# Finding a crystal with a set density among crystals that contain selenium

I search 15 crystals that contain selenium for a density of 5.9 g/cm³ ± 0.2 g/cm³, calculating one candidate after another with PBEsol in VASP. Each candidate's mean atomic mass is known in advance. The table gives it.

```json
[
  {"candidate": "BaSe (CsCl type)", "mean atomic mass (u)": 108.15},
  {"candidate": "NbAg3Se4 (Imm2)", "mean atomic mass (u)": 91.55},
  {"candidate": "Bi4SeS (Pc)", "mean atomic mass (u)": 157.83},
  {"candidate": "Pt3Se4S2 (C2/m)", "mean atomic mass (u)": 107.25},
  {"candidate": "Cd2Ge2Te3Se (Pmmm)", "mean atomic mass (u)": 103.98},
  {"candidate": "Zn12Te10SeS (P1)", "mean atomic mass (u)": 90.48},
  {"candidate": "Hg6Sn2TeSe7 (Pm)", "mean atomic mass (u)": 132.58},
  {"candidate": "Ga2CdSe4 (P-42m)", "mean atomic mass (u)": 81.11},
  {"candidate": "Ge2BiSb3Se8 (C222)", "mean atomic mass (u)": 96.52},
  {"candidate": "Ag2Se (Cmcm)", "mean atomic mass (u)": 98.24},
  {"candidate": "Sc4Te3Se3 (C2)", "mean atomic mass (u)": 79.95},
  {"candidate": "ZnCd3Se4 (P2_1)", "mean atomic mass (u)": 89.81},
  {"candidate": "Zn2CdHg3Se6 (P3m1)", "mean atomic mass (u)": 109.90},
  {"candidate": "Zn2CdSe3 (Imm2)", "mean atomic mass (u)": 80.01},
  {"candidate": "Sc2AgAsSe2 (I-4m2)", "mean atomic mass (u)": 71.77}
]
```

Guide for the choice: in earlier results for crystals that contain selenium, crystals with a higher mean atomic mass have mostly had a higher density.

I start with Ag2Se, which gives 7.5 g/cm³. That is too high, so I turn to a crystal with a lower mean atomic mass: Sc2AgAsSe2, at 71.77 u. It gives 4.4 g/cm³. The linear estimate from the last two runs is a mean atomic mass near 84.58 u. The closest remaining candidate is Ga2CdSe4, at 81.11 u. It gives 5.3 g/cm³. From a straight line through the two latest results, the target lies near a mean atomic mass of 87.34 u. ZnCd3Se4, with 89.81 u, is closest and gives 5.6 g/cm³. A linear estimate places the target at about 98.51 u in mean atomic mass. Among the remaining crystals, Ge2BiSb3Se8 (96.52 u) is nearest. Its result is 6.2 g/cm³. A straight line through the last two results puts the target at a mean atomic mass of about 93.17 u. Of those left, NbAg3Se4 comes nearest (91.55 u), and it gives 6.1 g/cm³. It matches the target of 5.9 g/cm³, and I stop after six runs.